This work finds, by r2SCAN+D4 calculations with VASP 6.6.1, the shear strain between [110] and [001] for which the band gap of MgO (rock salt) equals 5.73 eV to within 0.01 eV. Within this study, simulations are restricted to 0, +1.8, +3.6 and +5.4 %.

The first run, at 0 %, gives 5.81 eV. Here the first setting, taken from one end of the range, gave too high a result. Consequently, the search moves to +1.8 %, which gives 5.73 eV. This lies within the tolerance of the target, so the search ends after two runs.